One by one, 9 crystals that contain indium are calculated with LDA in GPAW 26.7.0, with the goal of finding a band gap of 0.7 eV within 0.1 eV. The geometries were taken from an earlier relaxation with PBE. Each candidate's mean atomic mass, known beforehand, appears in the table below.

```
candidate  structure  mean atomic mass (u)
Al3InN4           Pm                    31
InI3O9          P6_3                    49
AlInAsP         Pmm2                    62
Al2GaInS6         Cm                    43
ScGaIn2O6         R3                    44
In3Sb2As          Cm                   110
GaInSb2          R3m                   107
MgAlInS4        Imma                    42
In3SbAs2          Cm                   103
```

Earlier results for crystals that contain indium show that those with a higher mean atomic mass mostly have a smaller band gap. This trend guides the choice among the candidates. The first candidate is In3Sb2As, and its band gap comes out as 0.0 eV. That falls short of the target, which points to a lower mean atomic mass. The next candidate is In3SbAs2 (103 u), and it yields 0.0 eV. This is too low, so a crystal with a lower mean atomic mass is chosen next: AlInAsP, with a mean atomic mass of 62 u. It gives 0.7 eV. Since this result falls within the tolerance, this is the crystal that was sought, found after three runs.